## The mean nearest-neighbour distance of Cu2GeS3 (Imm2) as a function of share of Cu replaced by Ag, with a search for a target value

I look for the share of Cu replaced by Ag at which the mean nearest-neighbour distance of Cu2GeS3 (Imm2) comes to 2.2933 Å, within 0.0040 Å, using r2SCAN in VASP. The available settings are 0, 25, 50, 75 and 100 %, and I have no runs between them.

Starting at 50 %, I get 2.2787 Å.

Too low so far. Since a single run does not fix the direction, I run at 25 % as well and get 2.2624 Å.

Drawing a straight line through the last two results, I expect the target at about 72 %. At 75 %, the nearest setting, I get 2.2921 Å.

This result is within the tolerance, which ends the search after three runs.